Share of Ni replaced by Fe as a means to set the density of states near the Fermi level of NiIBr (single layer)

The question is at which share of Ni replaced by Fe the density of states near the Fermi level of NiIBr (single layer) reaches 0.961 states/eV per atom, within 0.020 states/eV per atom. Calculations with PBEsol in VASP answer it. Values can be obtained at 25, 50, 75 and 100 %, but not in between.

A first run is made at 50 %. The result is 0.742 states/eV per atom. This lies below the target. To find the direction, a second run is made at 75 %. The result is 0.865 states/eV per atom. By a linear estimate from the last two runs, the target lies at about 95 %. The next run is at 100 %, the closest setting. It gives 0.969 states/eV per atom. This is within the tolerance. The search ends here.